The task is to find, among 13 crystals that contain niobium, a crystal whose density is 11.868 g/cm³ within 0.200 g/cm³. I run PBEsol in VASP 6.6.1 for one candidate after another.

The following table gives the known mean atomic mass of every candidate.

\begin{tabular}{lrr}
\hline
candidate & structure & mean atomic mass (u) \\
\hline
AgNbO3 & R-3 & 49.8 \\
TaNbV2C4 & C2/m & 53.0 \\
Zr2NbSnO8 & P-4m2 & 43.5 \\
TiNb3C2N2 & R3m & 47.3 \\
TaNbMo2 & Imm2 & 116.4 \\
Nb3Sn & Pm-3n & 99.4 \\
TaNb2VN4 & P-6m2 & 59.2 \\
NbWSi2 & Pmc2\_1 & 83.2 \\
Ti2TaNbV4Si8 & Amm2 & 49.9 \\
Ta2NbCo3SiGe2 & Amm2 & 89.4 \\
Nb2AlN & R-3m & 56.7 \\
Ta5Nb3N8 & Amm2 & 81.0 \\
TiNbCo2 & P4/mmm & 64.7 \\
\hline
\end{tabular}

Earlier results for crystals that contain niobium show that those with a higher mean atomic mass mostly have a higher density. I use this to choose the next candidate.

For Ti2TaNbV4Si8, the first candidate, I get a density of 5.907 g/cm³. Too low. The next candidate should have a higher mean atomic mass, so I pick TaNbMo2 (116.4 u), which gives 11.827 g/cm³. With this result I have found the crystal I was looking for.